**Target Young's modulus within crystals with the rock-salt structure**

The target is a Young's modulus of 531.8 GPa, within 20.0 GPa. The candidates are 11 crystals with the rock-salt structure. One candidate at a time is calculated with MACE-MPA-0 in MACE 0.3.16. Earlier calculations give the mean nearest-neighbour distance of each candidate. The table lists these values.

```
candidate,mean nearest-neighbour distance (Å)
TaC,2.23
InS,2.83
TiO,2.13
GaTe,2.96
BN,1.74
EuTe,3.26
YAs,2.92
ScSe,2.73
BaTe,3.54
PtSi,2.52
EuS,2.93
```

Earlier results for crystals with the rock-salt structure show a trend. Those with a larger mean nearest-neighbour distance mostly have a lower Young's modulus. This guides the choice of candidate.

First, InS is calculated. It gives 47.4 GPa.

The value is too low. The search moves to a smaller mean nearest-neighbour distance. For BN, with 1.74 Å, the result is 519.8 GPa.

This crystal is the one that was looked for.